Among 9 crystals that contain zirconium, which one has a formation energy of -1.98 eV/atom to within 0.05 eV/atom? We calculate the formation energy with PBE+D3(BJ) in VASP 6.6.1, taking one candidate at a time.

As a starting point, earlier calculations supply the mean nearest-neighbour distance of each candidate, summarised below.

| candidate | structure | mean nearest-neighbour distance (Å) |
|---|---|---|
| ZrHfSe4 | C2/m | 2.67 |
| ZrHf4Se8S2 | P-3m1 | 2.64 |
| ZrHfN2Cl2 | R3m | 2.32 |
| ZrTeSe | P6_3mc | 2.76 |
| Zr2HfTaSe8 | P2/m | 2.65 |
| ZrHfI4Cl4 | P2 | 2.56 |
| ZrHfBr3Cl5 | P1 | 2.43 |
| ZrW2MoSe8 | P-6m2 | 2.57 |
| ZrTiSn2Te8 | P2/m | 2.85 |

The search is guided by a trend seen in earlier results for crystals that contain zirconium, namely that those with a larger mean nearest-neighbour distance mostly also have a higher formation energy.

The search opens with ZrHfSe4, which gives -1.34 eV/atom. The result lies above the target, and we therefore turn to a crystal with a smaller mean nearest-neighbour distance: ZrHfBr3Cl5, whose mean nearest-neighbour distance is 2.43 Å. It gives -1.82 eV/atom. From a straight line through the two latest results, the target should be near a mean nearest-neighbour distance of 2.35 Å. The nearest candidate left is ZrHfN2Cl2, at 2.32 Å, with a result of -1.97 eV/atom. This is close enough to the target of -1.98 eV/atom, so this is the crystal we set out to find.